For Al2InN3 (P3m1) we seek the biaxial strain in the (0001) plane that brings its elastic constant C12 to 93.39 GPa, allowing a tolerance of 3.00 GPa. The calculations are run with PBEsol in Quantum ESPRESSO 7.5. Runs are available at -3, -1.5, 0, +1.5 and +3 % only, so the answer must be sought among these settings.

Starting at 0 %, the result is 107.91 GPa. We are above the target, but with only one point we cannot say which way to move. A run at -3 % gives 144.27 GPa.

Drawing a straight line through the two most recent results, we expect the target near +1.2 %. We therefore run at +1.5 %, the closest setting to hand, and obtain 91.46 GPa. This meets the target of 93.39 GPa within the tolerance, and the search ends after three runs.

The runs described above are listed in the table below, in the order in which they were carried out.

```
strain (%)	C12 (GPa)
0	107.91
-3	144.27
1.5	91.46
```